Which of 12 crystals with the zinc-blende structure has a Debye temperature of 389 K, within 20 K? The Debye temperature is calculated for one candidate at a time with PET-OMAD-S in UPET 0.3.1.

Each candidate's mean atomic mass is available beforehand and is shown below.

\begin{tabular}{lr}
\hline
candidate & mean atomic mass (u) \\
\hline
GaAs & 72.32 \\
PdTe & 117.01 \\
GaP & 50.35 \\
BeO & 12.51 \\
AgI & 117.39 \\
ZnTe & 96.49 \\
TaC & 96.48 \\
GeC & 42.32 \\
BeSe & 43.99 \\
BaO & 76.66 \\
MgSe & 51.64 \\
AgBr & 93.89 \\
\hline
\end{tabular}

Among crystals with the zinc-blende structure, a higher mean atomic mass has mostly gone together with a lower Debye temperature in earlier results, and the choice of candidates is guided by this.

We start with MgSe, which gives 208 K.

With the result below the target, we continue with BeSe, whose mean atomic mass is lower at 43.99 u. It gives 442 K.

This is too high, so a crystal with a higher mean atomic mass comes next: GaP, whose mean atomic mass is 50.35 u. It gives 401 K.

This crystal matches the target of 389 K within the tolerance and is the one that was looked for.